The pressure at which the density of HfTi2NbSi4 (Pmm2) reaches 6.469 g/cm³ within 0.030 g/cm³ is sought. It is determined by PBE calculations with VASP 6.6.1. The settings available for runs are limited to 0, 3, 6 and 12 GPa.

The first run, at 0 GPa, gives 6.319 g/cm³. It is known that pressure raises the density. With the current value too low, 3 GPa was therefore chosen next, and 6.467 g/cm³ was obtained. The target of 6.469 g/cm³ is thus met within the tolerance, and the search is concluded after two runs.